The lattice parameter a of Ni4SiGe (P-6m2) depends on the pressure. Runs with PET-MAD-S 1.6 in UPET 0.3.1 are used to find where it comes to 3.892 Å, within 0.003 Å. Runs can only be done at 0, 2.5, 5 and 7.5 GPa. Nothing in between is available.

We start at 0 GPa and obtain 3.926 Å. The value so far is too high. Since pressure usually shortens the lattice parameters, the next run moves to 2.5 GPa, which gives 3.911 Å. A straight line through the last two runs reaches the target at about 5.7 GPa. The nearest available setting is 5 GPa, which gives 3.897 Å. Right direction, but too short a step. The run at 7.5 GPa, further on, yields 3.884 Å. Neither 5 GPa nor 7.5 GPa, adjacent among the available settings, gives a result within the tolerance, although their results enclose 3.892 Å. The closer of the two is 5 GPa with 3.897 Å. A linear estimate places the crossing at about 6.0 GPa.